This search asks which of 10 crystals of three elements reaches a minimum direct gap of 2.4 eV, within 0.1 eV. We use revPBE in GPAW and calculate one candidate at a time. Before these calculations, the structures had been relaxed with another method, r2SCAN.

Here are the candidates with their mean atomic mass, which is known in advance.

| candidate | structure | mean atomic mass (u) |
|---|---|---|
| CdZnS2 | P3m1 | 60.5 |
| CdSnSe2 | P-4m2 | 97.3 |
| CsAuCl3 | I4/mmm | 87.2 |
| ZrHfO4 | P2_1 | 55.6 |
| Al4AsP3 | Cm | 34.5 |
| Al4InSb5 | Cm | 83.2 |
| MnCO3 | R-3c | 23.0 |
| MgCO3 | R-3c | 16.9 |
| ZrTi3O8 | Pmmm | 30.2 |
| BaSiF6 | P2/m | 34.9 |

Earlier results for crystals of three elements show that those with a higher mean atomic mass mostly have a smaller minimum direct gap. We used this to guide our choice of candidates.

We start with Al4InSb5. Its minimum direct gap is 1.1 eV. Since we are below the target, we look for a lower mean atomic mass. For CdZnS2 it is 60.5 u, and the result is 1.3 eV. That is too low. The next candidate should have a lower mean atomic mass, so we choose Al4AsP3, with 34.5 u, and obtain 1.8 eV. The result is below the target. Following the rule of thumb, we turn to a lower mean atomic mass and try MnCO3 (23.0 u), which gives 2.4 eV. This crystal is therefore the one we set out to find, with 2.4 eV as the target, and no further candidates needed checking.